The search covers 11 crystals that contain strontium and looks for a mean nearest-neighbour distance of 2.75 Å, allowing 0.04 Å. Candidates are calculated singly with PET-OMat-S, using UPET. The table below gives the mean atomic mass of each candidate, which is available before the search begins.

| candidate | mean atomic mass (u) |
|---|---|
| Ba2SrIrO6 (Fm-3m) | 65 |
| SrEuGe4 (I-4m2) | 88 |
| SrNi2O6 (P-31m) | 33 |
| SrAs (P-62m) | 81 |
| Sr2Au3PdGe4 (Ibam) | 116 |
| Sr2LiPt (Cm) | 94 |
| Sr2NiWO6 (I4/m) | 51 |
| SrCoAgAs2 (P4/nmm) | 81 |
| SrCoO2 (P4/mmm) | 45 |
| Sr2TiMoO6 (I4/m) | 42 |
| SrTi2B2O7 (R32) | 26 |

Earlier results for crystals that contain strontium indicate that a higher mean atomic mass mostly goes with a larger mean nearest-neighbour distance, and the workflow uses this to choose among the candidates.

The first candidate is Sr2NiWO6, whose mean nearest-neighbour distance comes out as 2.10 Å. With the last result too low, Sr2LiPt is chosen next for its higher mean atomic mass of 94 u. Its calculation gives 2.90 Å. Following a straight line through the previous two results, the target should lie at a mean atomic mass near 86 u. Of the crystals not yet calculated, SrEuGe4 (88 u) is closest, giving 2.76 Å. The result matches the target of 2.75 Å within the tolerance, so the search stops with this crystal.